## Screening silicon vacancies in crystals that contain carbon for a given defect formation energy

The aim is to find, among 8 silicon vacancies in crystals that contain carbon, a crystal whose defect formation energy is 2.4 eV to within 0.2 eV. The defect formation energy was computed with PBEsol in VASP 6.6.1, one candidate at a time.

The table below gives the outward shift of the neighbours for each candidate, as obtained in earlier calculations.

| candidate | crystal structure | defect | mean outward shift of neighbours (Å) |
|---|---|---|---|
| SiPb3C2 | – | Si vacancy, sheet, cell of 23 atoms | 0.115 |
| Si3C | P3m1 | Si vacancy (site 8 of 9), cell of 35 atoms | -0.051 |
| TaSiC2 | P3m1 | Si vacancy (site 4 of 4), cell of 47 atoms | 0.287 |
| Si7C | Amm2 | Si vacancy (site 2 of 5), cell of 31 atoms | -0.500 |
| Si7SnC8 | Cm | Si vacancy (site 1 of 7), cell of 31 atoms | 0.192 |
| Ta3SiC4 | P-43m | Si vacancy, cell of 31 atoms | 0.304 |
| Si5C | P-6m2 | Si vacancy (site 4 of 5), cell of 35 atoms | -0.506 |
| WMoSiC | P3m1 | Si vacancy, cell of 35 atoms | -0.003 |

Among silicon vacancies in crystals that contain carbon, a larger outward shift of the neighbours mostly goes with a higher defect formation energy, according to earlier results. This guides which candidate to try next.

A first calculation for the Si vacancy in TaSiC2 gives 7.2 eV. Too high a value calls for a smaller outward shift of the neighbours. The next candidate is the Si vacancy in Si3C, at -0.051 Å, and it gives -0.8 eV. Fitting a straight line to the last two results gives an outward shift of the neighbours of about 0.084 Å for the target. The next candidate is the Si vacancy in SiPb3C2 (0.115 Å), the nearest one remaining, which gives 2.2 eV. With this result, the crystal is identified after three runs.